Screening crystals of four elements by their band gap

Which of 11 crystals of four elements has a band gap of 2.39 eV, within 0.10 eV? To find out, we calculate the band gap with r2SCAN in VASP 6.6.1, one candidate at a time.

For each candidate we already know the mean atomic mass, as the following table shows.

```
candidate            mean atomic mass (u)
ZrHf2TiO8 (Cm)                      52.01
Sr3HfTi2O9 (Cmmm)                   45.41
CdSn4Te3S2 (I4mm)                  103.42
AlIn4As3P2 (Cm)                     77.30
LiLaTi2O6 (P4/mmm)                  33.76
Mg4PbSb2P2 (P4/mmm)                 67.77
MnGa2Pt4Re (R-3m)                  145.11
MgPb2SeS2 (I4/mmm)                  96.97
Ca2LaRuO6 (R-3)                     41.61
Sr4Bi3Sb4P (I4mm)                  124.62
YAlIn2N4 (Ama2)                     50.19
```

For crystals of four elements, earlier results show that the mean atomic mass and the band gap mostly move in opposite directions, so that a higher mean atomic mass goes with a smaller band gap. We used this trend to pick the next candidate.

We start with AlIn4As3P2. Its band gap is 0.80 eV. Since we are below the target, we look for a lower mean atomic mass. For Ca2LaRuO6 it is 41.61 u, and the result is 1.15 eV. We need to bring the value up, so the next crystal should have a lower mean atomic mass. We pick LiLaTi2O6 (33.76 u) and get 2.46 eV. That matches the target of 2.39 eV, and so this crystal is the one sought. The search took three runs in total.